Target: an elastic constant C13 of 94.36 GPa, within 3.00 GPa. Candidates: 8 crystals of three elements. Method: optB86b-vdW in VASP, one crystal per run. Previous calculations provide the volume per atom for every candidate:

| candidate | structure | volume per atom (Å³) |
|---|---|---|
| GaAgTe2 | P-4m2 | 30.77 |
| HgGeS | P3m1 | 25.47 |
| Sc2AlN3 | P-3m1 | 10.36 |
| GaAgSe2 | P-4m2 | 25.01 |
| TaMoC2 | P4/mmm | 10.75 |
| YScN2 | P4/mmm | 13.03 |
| Sc2InN3 | P-3m1 | 11.82 |
| ZrTaC2 | P4/mmm | 11.93 |

We rely on a trend seen earlier for crystals of three elements: where the volume per atom is larger, the elastic constant C13 is mostly lower. This helps decide which candidate comes next. We start with HgGeS. It gives 14.36 GPa. That is below the target, so the next candidate should have a smaller volume per atom: Sc2AlN3, whose volume per atom is 10.36 Å³. It gives 94.86 GPa. This crystal falls within the tolerance of the target, so the search ends with it.